This search looked for the biaxial strain in the (001) plane that brought the strain normal to the plane of IrRuSiGe (P4mm) to -1.5 %, within 0.2 %, using SevenNet-l3i5 calculations in SevenNet 0.13.0. No runs were possible at settings other than -1, -0.5, +0.5 and +1 %.

The first calculation was done at -0.5 % and gave 0.7 %.

The value so far was too high. Since a crystal that is stretched in a plane usually gets thinner across it, the next run used +1 %, which gave -1.5 %.

That value was close enough to -1.5 %, and the search stopped there, having taken two runs.